The question: at which biaxial strain in the (010) plane does the in-plane stress of Zn3PbTe2Se2 (Cm) reach -1.414 GPa, within 0.200 GPa? Calculations with PBEsol in GPAW answer it. Runs are available only at -2.4, -1.2, +1.2 and +2.4 %.

We begin at +2.4 %. The result is 1.677 GPa.
At this point the value is too high. A known fact helps here: more stretching needs more tensile stress. It points the search toward -1.2 %. The value for -1.2 % is -0.787 GPa.
A linear estimate from the last two runs points to about -2.1 %. The closest setting we can use is -2.4 %. The result there is -1.502 GPa.
This meets the target within the tolerance. The search took three runs.